## Screening crystals that contain nickel by c-axis thermal expansion coefficient at 300 K

We searched 10 crystals that contain nickel for a c-axis thermal expansion coefficient at 300 K of 8.31 ×10⁻⁶/K within 0.60 ×10⁻⁶/K, running PET-OMAD-S in UPET on one candidate at a time. The bulk modulus of each candidate was known from earlier calculations:

\begin{tabular}{lr}
\hline
candidate & bulk modulus (GPa) \\
\hline
Ga3Ni2 (P-3m1) & 128.51 \\
Ni3Pb2Se2 (R-3m) & 62.34 \\
InNi (P6/mmm) & 115.51 \\
NiRh3 (P-6m2) & 272.72 \\
Co3NiSi4 (R3) & 222.21 \\
NiAs (NiAs type) & 143.01 \\
Al3Ni (P-6m2) & 108.32 \\
NiRu3 (P-6m2) & 290.08 \\
NiS (NiAs type) & 145.19 \\
NiRu2Mo (P-6m2) & 273.59 \\
\hline
\end{tabular}

For crystals that contain nickel, a higher bulk modulus had mostly come with a smaller c-axis thermal expansion coefficient at 300 K in earlier results, so the search followed that trend.

We started with InNi, which gave 22.84 ×10⁻⁶/K. Too high: the next choice was NiAs, whose bulk modulus was higher at 143.01 GPa. The result was 18.79 ×10⁻⁶/K. A linear estimate from the last two results gave a bulk modulus of about 214.17 GPa. The closest remaining candidate was Co3NiSi4 (222.21 GPa), which gave 9.33 ×10⁻⁶/K. The value exceeded the target, so we moved to a higher bulk modulus and took NiRh3 (272.72 GPa), which gave 8.62 ×10⁻⁶/K. It met the target of 8.31 ×10⁻⁶/K, so no further crystals were examined.